**Screening crystals of space group P-3m1 for a prescribed mean nearest-neighbour distance**

Among 11 crystals of space group P-3m1, one is to be found whose mean nearest-neighbour distance equals 2.29 Å within a tolerance of 0.03 Å. The candidates are calculated one after another, with LDA in VASP 6.6.1. The mean atomic mass of each candidate is already known and is listed below.

```
candidate,mean atomic mass (u)
Ga2InN3,49.4
ScGaCu2O4,38.2
LiVS2,30.5
TiVCrN3,32.1
Y2SO2,48.4
InAuSn2,137.3
Cu5AuSn6,102.2
ZrNbC2,52.0
TiMo3N4,49.0
WTeSe,130.1
ZnCu2SnO4,46.9
```

Among crystals of space group P-3m1, a higher mean atomic mass has mostly been found to go with a larger mean nearest-neighbour distance. The choice of candidates is guided accordingly.

The search is begun with TiVCrN3, for which 2.03 Å is obtained. This is too low, so a crystal with a higher mean atomic mass is taken next: ZrNbC2, whose mean atomic mass is 52.0 u. It gives 2.27 Å. For ZrNbC2, a value of 2.27 Å is found, which meets the target. The search is therefore complete after two runs.